Calculations with PBE in GPAW are run on 12 films that contain oxygen, one after the other, until one has a band gap of 2.6 eV within 0.2 eV.

The mean nearest-neighbour distance of each candidate is known from earlier calculations:

```
candidate       crystal structure                     film  mean nearest-neighbour distance (Å)
Zn2CdO3(010)                 Imm2                   20.4 Å                                2.008
Bi2SeO2(101)               I4/mmm                   11.2 Å                                2.360
AlAuO2(10-10)            P6_3/mmc                    5.1 Å                                1.925
CrAuO2(11-20)                R-3m                    6.1 Å                                1.963
SiO2(100)                  Pna2_1                    5.1 Å                                1.638
Mg2ZnO3(001)                 Immm                   13.6 Å                                2.077
ZrGeO4(100)                 I-4m2                    7.7 Å                                1.881
Al2O3(10-11)                 R-3c                    6.0 Å                                1.831
MgZn3O4(10-10)                  –  11 Å, Mg at the surface                                1.949
CdO(110)                rock salt                   10.1 Å                                2.298
YZnAsO(100)                P4/nmm                    4.0 Å                                2.277
PbAs2O6(11-20)              P-31m                    5.0 Å                                1.829
```

The choice is guided by earlier results for films that contain oxygen. In these, the band gap is mostly smaller where the mean nearest-neighbour distance is larger.

First candidate: MgZn3O4(10-10). Result: 1.2 eV. To bring the value up, a crystal with a smaller mean nearest-neighbour distance is chosen. This is PbAs2O6(11-20) (1.829 Å), which gives 3.3 eV. From a straight line through the last two points, the target lies near a mean nearest-neighbour distance of 1.869 Å. We take ZrGeO4(100), at 1.881 Å, and get 2.7 eV. This meets the target of 2.6 eV. The search ends here.